At which shear strain between [11-20] and [1-100] does KNbO3 (R3m) reach a band gap of 2.093 eV, within 0.004 eV? PBEsol calculations in the unnamed code answer this. Runs can be made at 0, +0.75, +1.5 and +2.25 % only.

Start at 0 %, which gives 2.176 eV. Since the first run, at an end setting, already gave a value that is too high, only one side is left. Next: +0.75 %, giving 2.141 eV. A straight line through the last two runs reaches the target near +1.78 %. The nearest available setting, +1.5 %, gives 2.104 eV. Going on in the same direction, the run at +2.25 % gives 2.093 eV. The result is close enough to 2.093 eV, so the search is complete after four runs.